The task is to find the biaxial strain in the (001) plane at which CdPbTe2 (C2/m) has a mean nearest-neighbour distance of 3.1065 Å, within 0.0010 Å. The runs use MACE-MPA-0 in MACE. The set of possible settings is fixed. It consists of -1.5, -1, -0.5 and 0 %.

The search begins at 0 %, with a result of 3.1265 Å. Because stretching a crystal usually moves its atoms apart and the current value is too high, the next setting to try is -1 %. This yields 3.1068 Å. That meets the tolerance, and the search stops after two runs.